For LuBi2ClO4 (P4/mmm), the question is which biaxial strain in the (001) plane yields a mean nearest-neighbour distance of 2.3844 Å within 0.0008 Å. Calculations with PBE, carried out in VASP, provide the answer. Calculations are available only at the following settings: -1.5, -1, -0.5 and 0 %.

A first calculation at 0 % gives a value of 2.4002 Å. The current value is too high, and the physics offers a clear guide here: stretching a crystal usually moves its atoms apart. Following this, the search turns to −0.5 %, where the value is 2.3948 Å.

From a linear estimate based on the last two runs, the target should lie near −1.46 %. A run at the nearest available setting, −1.5 %, gives 2.3843 Å. The value falls within the tolerance, and the search stops here, having used three runs.